We looked for a crystal with a band gap of 1.7 eV, within 0.1 eV, among 9 crystals of four elements. Each candidate was calculated in turn with HSE06 in VASP 6.6.1. Relaxation of the crystal structures had been carried out earlier, with LDA. The mean atomic mass of each candidate was already known and is listed in the following table.

| candidate | mean atomic mass (u) |
|---|---|
| Mg3Zn4CdS8 (Pm) | 44 |
| RbNaPb2Cl6 (P4/mmm) | 74 |
| Mg3ZnCd4S8 (Pm) | 53 |
| AlGaSbAs (R3m) | 73 |
| MgZnSn2O6 (R3) | 42 |
| GaIn2Sb2As (P3m1) | 103 |
| Sc2AlGaO6 (R3) | 28 |
| ZrTi2Pb3O9 (Pmm2) | 64 |
| ScGa2InO6 (P-6m2) | 40 |

Among crystals of four elements, a higher mean atomic mass had mostly gone with a smaller band gap in earlier results. The choice of candidates followed this trend.

The search began with GaIn2Sb2As, which gave 0.0 eV. This was too low, so a crystal with a lower mean atomic mass was taken next: AlGaSbAs, whose mean atomic mass was 73 u. It gave 1.2 eV. A linear estimate from the last two results placed the target near a mean atomic mass of 60 u. The closest remaining candidate was ZrTi2Pb3O9, with 64 u, which gave 3.3 eV. At this stage the search was ended, having found no crystal that met the requirement. The guiding rule, applied to the results so far, called for a mean atomic mass between 64 u and 73 u. The untried candidates were examined and none lay within those bounds. AlGaSbAs had given the nearest result, with 1.2 eV.